Selection of a crystal from crystals that contain zirconium for a set heat capacity at 300 K

The aim was to find which of 9 crystals that contain zirconium had a heat capacity at 300 K of 16.7 J/(K·mol of atoms), within 0.3 J/(K·mol of atoms). The heat capacity at 300 K was calculated with PET-OMAD-S in UPET 0.3.1 for one candidate at a time. Values of the volume per atom for each candidate were available from earlier calculations and are listed in the following table.

| candidate | volume per atom (Å³) |
|---|---|
| BaZrO3 (I4/mcm) | 14.62 |
| Zr2HfB6 (R-3m) | 9.97 |
| ZrInAu2 (Heusler) | 18.92 |
| ZrSe (WC type) | 19.43 |
| ZrNiSn (half-Heusler) | 18.62 |
| ScZr3Ru4 (Im-3m) | 16.55 |
| ZrPdSi (Pnma) | 16.06 |
| Zr2AlB6 (R-3m) | 9.65 |
| ZrTa3C4 (Pm-3m) | 11.29 |

Earlier work on crystals that contain zirconium had shown a general tendency for a larger volume per atom to accompany a higher heat capacity at 300 K, and the search followed this tendency.

Starting with BaZrO3, the calculation gave 21.3 J/(K·mol of atoms). To lower the result, a candidate with a smaller volume per atom was selected, namely Zr2AlB6 (9.65 Å³). It gave 16.3 J/(K·mol of atoms). A linear estimate based on the last two results gave a volume per atom of about 10.05 Å³. The candidate Zr2HfB6, with 9.97 Å³, was closest and resulted in 16.8 J/(K·mol of atoms). This crystal matched the target of 16.7 J/(K·mol of atoms), and the search ended after three runs.